Which of 15 crystals that contain titanium has a formation energy of -1.650 eV/atom, within 0.090 eV/atom? The formation energy is calculated with PBEsol in Quantum ESPRESSO 7.5, one candidate at a time. The table below lists the candidates together with their mean nearest-neighbour distance, as obtained in earlier calculations.

| candidate | structure | mean nearest-neighbour distance (Å) |
|---|---|---|
| TiW4 | R-3m | 2.70 |
| Sr2TiZnO6 | P4/mmm | 2.09 |
| TiRh3 | Cu3Au type | 2.69 |
| TiWN2 | P-6m2 | 2.14 |
| Ti2CO6 | C2 | 1.56 |
| ZrTi2NiSi4 | Pmm2 | 2.48 |
| HfTiWSi6 | P2 | 2.55 |
| TiNiSi2 | P4/mmm | 2.57 |
| ScTi3C4 | Cmmm | 2.16 |
| Ti3CN2 | C2/m | 2.10 |
| TiTaMo2 | Pmmm | 2.69 |
| HfTi2Nb2N5 | R-3m | 2.15 |
| Ti3Nb3Si4 | Amm2 | 2.50 |
| Zr2TiNbO8 | C2/m | 2.02 |
| TiCoGe | P-62m | 2.44 |

For crystals that contain titanium, earlier work suggests a general tendency: where the mean nearest-neighbour distance is larger, the formation energy is mostly higher as well. The search makes use of this. The search starts with TiNiSi2, which gives -0.594 eV/atom. Since the value is too high, the next candidate should have a smaller mean nearest-neighbour distance. ScTi3C4, with 2.16 Å, gives -0.746 eV/atom. The last result lies above the target, which points to a crystal with a smaller mean nearest-neighbour distance. Zr2TiNbO8, at 2.02 Å, produces -3.135 eV/atom. A linear estimate from the last two results gives a mean nearest-neighbour distance of about 2.11 Å. Ti3CN2 is nearest among those left. Its mean nearest-neighbour distance is 2.10 Å, and it gives -1.644 eV/atom. This is the crystal the search was meant to find, and it took four runs to reach it.